A target formation energy among crystals of three elements

The question is which of 9 crystals of three elements has a formation energy of −2.331 eV/atom, within 0.060 eV/atom. I calculated the formation energy with WC in SIESTA 5.4.2, one candidate at a time.

Known mean atomic mass for all candidates:

```
candidate  structure  mean atomic mass (u)
LiIn3Pt2         R3m                 123.6
SnPb3S4         Pmm2                 108.6
NbReB           Fmmm                  96.6
HfTi2C3        P-3m1                  51.7
BiSbTe3           C2                 142.7
Ta4GeC3        P-43m                 104.1
CaZnO2          Pmmn                  34.4
HfV3N4         Pm-3m                  48.4
NaAuAs      P6_3/mmc                  98.3
```

For crystals of three elements, earlier results suggest that those with a higher mean atomic mass mostly have a higher formation energy too. That helps narrow down which candidate to try.

The first candidate is Ta4GeC3, and its formation energy comes out at 0.112 eV/atom. Since the result is above the target, I picked a crystal with a lower mean atomic mass, CaZnO2 with 34.4 u, and got −2.293 eV/atom. This crystal fits −2.331 eV/atom, which means the search is over after two runs.